# Minimum direct gap among crystals that contain sulfur

We looked for a crystal among 13 crystals that contain sulfur whose minimum direct gap is 1.623 eV, with a tolerance of 0.050 eV. Each candidate was calculated in turn with r2SCAN+D3(BJ) in the unnamed plane-wave code. For each candidate, the mean nearest-neighbour distance is known from previous calculations:

| candidate | structure | mean nearest-neighbour distance (Å) |
|---|---|---|
| GeS2 | P4_2/nmc | 2.235 |
| In4Se3S3 | P2/m | 2.614 |
| AlPSe2S2 | C2 | 2.145 |
| Cd3TeS2 | I-4m2 | 2.594 |
| As2Te2S | R-3m | 2.751 |
| ZrPt3S8 | P-3m1 | 2.410 |
| In8TeSe6S | Cm | 2.636 |
| As4Te4SeS | P2/m | 2.769 |
| SnS2 | R-3m | 2.569 |
| SnS2 | P6_3/mmc | 2.610 |
| HfS2 | Pa-3 | 2.559 |
| CuAg2PS4 | I-4 | 2.210 |
| ZrSnS4 | P-3m1 | 2.566 |

Earlier results for crystals that contain sulfur show that those with a larger mean nearest-neighbour distance mostly have a smaller minimum direct gap. We used this to guide which candidate to try. For HfS2, our first candidate, we get a minimum direct gap of 0.975 eV. That falls short of the target. Moving to a smaller mean nearest-neighbour distance, we tried ZrPt3S8 at 2.410 Å, which gives 1.093 eV. This is lower than we want, so we went to GeS2, whose mean nearest-neighbour distance of 2.235 Å is smaller. We get 1.772 eV. In the end the search came up empty. To hit 1.623 eV, we would need a crystal whose mean nearest-neighbour distance is between 2.235 Å and 2.410 Å, going by the trend in our results and the rule we followed. There is no untried candidate in that range, so we stopped after three runs. The closest value we saw was 1.772 eV, for GeS2.